**Volume per atom of Al5AsP4 (I-4) as a function of share of P replaced by Sb**

The question is which share of P replaced by Sb brings the volume per atom of Al5AsP4 (I-4) to 26.8 Å³, within 0.4 Å³. It is answered with PBE in VASP 6.6.1. Values are available at 0, 25, 50, 75 and 100 %. Other settings have no entries.

Run 1 is at 0 %. The result is 21.4 Å³. The first result, from an end setting, was too low. Settings on one side are all that is left. We try 50 % next. The result is 24.7 Å³. A linear estimate places the target at about 82 %. So the next run is at 75 %, which gives 26.7 Å³. The result is within the tolerance, so no further run is needed.